Runs with PBE+D3(BJ) in the unnamed plane-wave code are used to find the number of layers at which Cu2WS4 (P-42m) reaches a band gap of 1.52 eV. A deviation of up to 0.01 eV is accepted. Calculations are available only at 1, 2, 3 and 4 layers.

At 4 layers, the first run gives 1.39 eV. The first run used an extreme setting. Its value was too low. Only settings on one side remain. The next run uses 2 layers. It gives 1.52 eV. This value is close enough to the target. The search is complete.